**Setting the minimum direct gap of Sc2O3 (P-3m1) by strain along [11-20] under uniaxial stress**

This search uses PBEsol in VASP 6.6.1 to find out at which strain along [11-20] under uniaxial stress the minimum direct gap of Sc2O3 (P-3m1) comes to 3.739 eV, within 0.007 eV. The available settings are limited to 0, +1.2, +2.4 and +3.6 %.

First up is 0 %, giving 3.873 eV. Run one used an extreme setting, and its value was too high. That leaves settings on one side only, and +2.4 % comes next, giving 3.764 eV.

Right direction, but still short of the target. The next run is further along, at +3.6 %, and gives 3.740 eV. This result is within tolerance, and the search is done.